### Finding the biaxial strain in the (0001) plane that gives HfTa2C3 (P-3m1) a chosen density

For HfTa2C3 (P-3m1), the density is to reach 14.4 g/cm³, within 0.1 g/cm³. The biaxial strain in the (0001) plane needed for this is found with PBE calculations in GPAW. Runs are available only at -3.6, -2.4, -1.2 and 0 %.

A first run is made at −1.2 %. The result is 13.9 g/cm³. The result so far is too low. Since stretching a crystal usually lowers its density, the next setting is −3.6 %. It gives 14.4 g/cm³. This is within the tolerance. The search ends here.